**Tuning the volume per atom of Ga5As3P2 (R3m) by biaxial strain in the (0001) plane**

Problem: for Ga5As3P2 (R3m), which biaxial strain in the (0001) plane brings the volume per atom to 20.7 Å³ within 0.1 Å³? Each trial is a PET-OMAD-S calculation in UPET. The available settings are limited to -4.5, -3, -1.5 and 0 %.

At 0 %, the first run gives 21.6 Å³. The value is too high. We know that stretching a crystal usually gives it more volume, so -3 % is the setting to try, and it yields 20.7 Å³. This matches 20.7 Å³ within the tolerance, which ends the search.